Search over 15 crystals that contain carbon for a band gap of 1.7 eV, within 0.1 eV. One r2SCAN+D3(BJ) calculation per candidate, run in GPAW. The table lists the mean nearest-neighbour distance of each candidate, taken from earlier calculations.

```json
[
  {"candidate": "SrAl2C2 (P-3m1)", "mean nearest-neighbour distance (Å)": 2.23},
  {"candidate": "LiAlC (half-Heusler)", "mean nearest-neighbour distance (Å)": 2.12},
  {"candidate": "Zr2CS2 (I4/mmm)", "mean nearest-neighbour distance (Å)": 2.39},
  {"candidate": "SnC (P6_3/mmc)", "mean nearest-neighbour distance (Å)": 2.05},
  {"candidate": "As2TeC2 (P-3m1)", "mean nearest-neighbour distance (Å)": 2.08},
  {"candidate": "Li4Al3GaC4 (P-43m)", "mean nearest-neighbour distance (Å)": 2.11},
  {"candidate": "MnC2O6 (P2_1/c)", "mean nearest-neighbour distance (Å)": 1.35},
  {"candidate": "GeC (rock salt)", "mean nearest-neighbour distance (Å)": 2.16},
  {"candidate": "SiC (P6_3/mmc)", "mean nearest-neighbour distance (Å)": 1.78},
  {"candidate": "SiC (zinc blende)", "mean nearest-neighbour distance (Å)": 1.88},
  {"candidate": "Sn2CS2 (I4/mmm)", "mean nearest-neighbour distance (Å)": 2.39},
  {"candidate": "TaSbC2 (P6_3mc)", "mean nearest-neighbour distance (Å)": 2.09},
  {"candidate": "SiC (wurtzite)", "mean nearest-neighbour distance (Å)": 1.88},
  {"candidate": "GeC (NiAs type)", "mean nearest-neighbour distance (Å)": 2.18},
  {"candidate": "SrC2 (I4/mmm)", "mean nearest-neighbour distance (Å)": 1.76}
]
```

The choice of candidates follows a trend seen earlier for crystals that contain carbon. Those with a larger mean nearest-neighbour distance mostly have a smaller band gap.

First candidate: Zr2CS2, band gap 0.0 eV. The result is too low. Moving to a smaller mean nearest-neighbour distance, SiC (zinc blende) at 1.88 Å gives 1.7 eV. This crystal is the one that was looked for, and the search ends.